For In4Cu7Pd (P-3m1), the strain along [11-20] under uniaxial stress is varied until the transverse strain is -0.346 % within 0.040 %. Each run is a PBEsol calculation in VASP. Runs are possible only at -1, -0.5, +0.5 and +1 %.

The first run, at -0.5 %, gives 0.235 %.

A crystal that is stretched in one direction usually shrinks across it. With the current value too high, that points to +0.5 %, which gives -0.223 %.

The last two runs give a linear estimate of about +0.77 %. Nearest available: +1 %, with -0.414 %.

Neither +0.5 % nor +1 % is within the tolerance, although -0.346 % falls between their results and no available setting lies between them. Best: +1 %, -0.414 %. Interpolating linearly gives about +0.82 %.